At which strain along [001] under uniaxial stress does the mean nearest-neighbour distance of CuO (P4_2/mmc) reach 1.9626 Å, within 0.0007 Å? CHGNet 0.3.0 calculations in the chgnet package answer this. Runs can be done only at -1.2, 0, +1.2 and +2.4 %.

The first run, at 0 %, gives 1.9531 Å. So far the result is too low, and stretching a crystal usually moves its atoms apart. The search therefore moves to +1.2 % and obtains 1.9583 Å. From a straight line through the last two points, the target lies at about +2.2 %. At +2.4 %, the nearest available setting, the run gives 1.9625 Å. That meets the target 1.9626 Å within the tolerance. Search complete after three runs.

Table of the runs described above, in the order made:

| strain (%) | mean nearest-neighbour distance (Å) |
|---|---|
| 0 | 1.9531 |
| 1.2 | 1.9583 |
| 2.4 | 1.9625 |